This search concerns AlBN2 (P-6m2): which pressure brings its lattice parameter a to 2.8779 Å, within 0.0010 Å? Each run is a calculation with rVV10 in Quantum ESPRESSO. Only the settings 0, 2, 4 and 6 GPa are available for runs.

The first run, at 0 GPa, gives 2.8887 Å.

As pressure usually shortens the lattice parameters, and the present result is too high, the setting 4 GPa lies on the appropriate side. Its run gives 2.8738 Å.

Drawing a straight line through the last two results places the target at about 2.9 GPa. The run is made at 2 GPa, the nearest setting, and gives 2.8808 Å.

Result: no setting found. The target (2.8779 Å) lies between the values from 2 GPa and 4 GPa, two neighbouring settings, and both miss the tolerance. The closest value is 2.8808 Å, from 2 GPa. A linear estimate between them gives about 2.8 GPa.

The runs described above are tabulated here in chronological order.

| pressure (GPa) | a (Å) |
|---|---|
| 0 | 2.8887 |
| 4 | 2.8738 |
| 2 | 2.8808 |